The search covers 11 crystals with the rock-salt structure, of which one with a maximum zone-centre phonon frequency without LO shift of 189.29 cm⁻¹, to within 10.00 cm⁻¹, is required. Each candidate is calculated individually with PBEsol in SIESTA 5.4.2.

The table below lists the bulk modulus of each candidate, taken from earlier calculations.

```
candidate  bulk modulus (GPa)
ScAs                     92.7
LaAs                     72.8
BaS                      47.1
CuO                     203.7
YBi                      63.2
GaSb                     65.2
NiO                     184.9
YAs                      84.8
ScBi                     65.9
HfN                     287.6
VN                      340.2
```

For crystals with the rock-salt structure, earlier results suggest that a higher bulk modulus usually accompanies a higher maximum zone-centre phonon frequency without LO shift, and the candidates are chosen with this in mind.

The search begins with NiO, whose maximum zone-centre phonon frequency without LO shift is calculated to be 311.78 cm⁻¹. Since the value exceeds the target, the next candidate should have a lower bulk modulus. The choice falls on YAs (84.8 GPa), which gives 187.48 cm⁻¹. This crystal thus satisfies the criterion, and the search ends here.